### A search over the biaxial strain in the (001) plane for a target density of Cd2SeS (P-4m2)

Using LAMMPS 22 Jul 2025 at the Stillinger-Weber level, I search for the biaxial strain in the (001) plane that brings the density of Cd2SeS (P-4m2) to 5.289 g/cm³, with a tolerance of 0.010 g/cm³. The settings available to me were -0.75, 0, +0.75 and +1.5 %, and I have no results in between.

I begin at 0 %, where I find 5.315 g/cm³. At this point my result was too high. It is known that stretching a crystal usually lowers its density, so the next setting I chose was +1.5 %, and it yielded 5.220 g/cm³. From a linear estimate based on the last two runs, I expect the target near +0.41 %. I run the closest available setting, +0.75 %, and obtain 5.267 g/cm³. Neither 0 % nor +0.75 % reaches 5.289 g/cm³ within the tolerance, although these neighbouring settings enclose it. I therefore report +0.75 %, whose result of 5.267 g/cm³ is the closest. From a linear interpolation between the two results, the target would be met at about +0.41 %.